## How the volume per atom of MgAu (CsCl type) depends on pressure

I ran PW91 in GPAW to find the pressure at which MgAu (CsCl type) reaches a volume per atom of 17.07 Å³. The tolerance was 0.10 Å³. At the moment the only settings I can compute are 0, 5, 10 and 15 GPa.

The first run, at 0 GPa, gives 18.08 Å³.

The current value is too high. The relevant fact here is that pressure lowers the volume per atom. Following it, the next setting is 10 GPa. That run gives 16.42 Å³.

A straight line through the last two runs reaches the target at about 6.1 GPa. The nearest available setting is 5 GPa, which gives 17.14 Å³.

At 5 GPa I get 17.14 Å³, which is within tolerance. That ends the search after three runs.